Task: among 14 crystals of space group I4/mmm, identify one whose Young's modulus is 126.6 GPa to within 10.0 GPa. The Young's modulus is obtained with PET-OMat-S calculations in UPET, one crystal at a time. From earlier calculations, the volumes per atom of the candidates are as follows.

```
candidate,volume per atom (Å³)
Mg2MnNi4RhC2,11.5
Hg5Te4S,28.0
Hf2Cr3N5,10.3
K3Fe2Cl7,26.0
Hf2Nb2AlN5,10.9
Zn4Ni3Cu,12.2
Hf2VN3,11.0
CoNi3,10.8
In3Sn,27.7
ThAl8Cu4,15.7
AlCu8,12.1
Mg2CdSn2S5,21.7
BaZn2B2,17.4
FeCo8,11.0
```

We are guided by earlier results for crystals of space group I4/mmm: where the volume per atom is larger, the Young's modulus is mostly lower. First, Mg2CdSn2S5: 65.0 GPa. Too low. We therefore take BaZn2B2, whose volume per atom is smaller (17.4 Å³), and obtain 96.3 GPa. A linear estimate from the last two results gives a volume per atom of roughly 13.2 Å³. The closest remaining candidate is Zn4Ni3Cu, at 12.2 Å³, which gives 146.8 GPa. A straight line through the last two results puts the target at a volume per atom of about 14.3 Å³. Of those left, ThAl8Cu4 is nearest (15.7 Å³) and gives 135.4 GPa. This is the crystal we were looking for, so the search ends here.